Which biaxial strain in the (001) plane brings the volume per atom of ZnGa2S4 (I-4) to 20.55 Å³, give or take 0.04 Å³? Runs with AM05 in VASP settle it. The available runs cover -2, -1, 0, +1 and +2 % and nothing in between.

Starting from +2 %, the calculation gives 21.20 Å³. So far the result is too high, and stretching a crystal usually gives it more volume. That points the search toward 0 %, where the value becomes 20.77 Å³. A linear estimate based on the last two runs lands at about -1.0 %, so the next run uses -1 %, the nearest available setting. It gives 20.54 Å³. The value meets the target of 20.55 Å³ within the tolerance. The search is complete after three runs.

The following table collects each run described so far, from first to last.

| strain (%) | volume per atom (Å³) |
|---|---|
| 2 | 21.20 |
| 0 | 20.77 |
| -1 | 20.54 |